Strain along [010] under uniaxial stress and the minimum direct gap of Sr2HfTiO6 (Amm2): locating a target value

The task is to find the strain along [010] under uniaxial stress at which Sr2HfTiO6 (Amm2) has a minimum direct gap of 3.04 eV. A deviation of 0.01 eV is allowed. Each run is a calculation with PBE, done in VASP 6.6.1. A calculation is possible at -3, -2, -1 and 0 %, but at no other setting.

First, a run at 0 %. This gives 3.16 eV. Step 2. The value from the first run is too high. That run used an end setting, so all remaining settings lie on one side of it. We take -1 % next. The result is 3.10 eV. Draw a straight line through the last two results. It meets the target near -2.0 %. We run at -2 %, the closest setting. The result is 3.04 eV. That is within the tolerance, and no further run is needed.